**Finding the biaxial strain in the (0001) plane that gives WMoTe4 (P-6m2) a wanted minimum direct gap**

Question: at what biaxial strain in the (0001) plane is the minimum direct gap of WMoTe4 (P-6m2) equal to 0.78 eV, within 0.01 eV? Method: rev-vdW-DF2 calculations with VASP. The choice is limited to -1.6, -0.8, 0, +0.8 and +1.6 %, the only settings at which runs can be made.

At 0 %, the first result is 0.90 eV.

That is too high, and one run does not show which way to go, so we try -1.6 %. It gives 1.03 eV.

A straight line through the last two runs reaches the target at about +1.48 %. The nearest available setting is +1.6 %, which gives 0.78 eV.

This meets the target within the tolerance, and the search ends.